The task is to find which of 8 films that contain silicon has a work function of 4.498 eV, give or take 0.030 eV. Each candidate is calculated in turn with PBE, using GPAW 26.7.0.

Previous calculations have established the mean nearest-neighbour distance of every candidate. These values are collected in the following table.

| candidate | crystal structure | film | mean nearest-neighbour distance (Å) |
|---|---|---|---|
| Co2NiSi6(11-20) | P-3m1 | 5.7 Å | 2.31 |
| Si2Ge2SnC(010) | Imm2 | 5.8 Å | 2.25 |
| VCo2NiSi2(100) | Pmn2_1 | 3.6 Å | 2.21 |
| Ti2Si3Ge(100) | C2 | 8.5 Å | 2.56 |
| VWSi4(100) | C2/m | 3.9 Å | 2.49 |
| WSi2(0001) | P6_222 | 13.3 Å | 2.51 |
| NiPtSi(110) | half-Heusler | 5.9 Å | 2.36 |
| HfSi(100) | Pnma | 3.5 Å | 2.55 |

The choice of candidates is guided by what earlier results show for films that contain silicon: a larger mean nearest-neighbour distance usually comes with a smaller work function.

Starting with WSi2(0001), we find a work function of 4.277 eV. This is too low, so the next candidate should have a smaller mean nearest-neighbour distance: VWSi4(100), with 2.49 Å. It gives 4.401 eV. Since the value falls short, the search moves to NiPtSi(110), whose mean nearest-neighbour distance of 2.36 Å is smaller. It gives 4.851 eV. After three runs, the search comes up empty. The results point to a mean nearest-neighbour distance somewhere between 2.36 Å and 2.49 Å for the wanted crystal, but no remaining candidate has one there. The nearest was VWSi4(100), at 4.401 eV.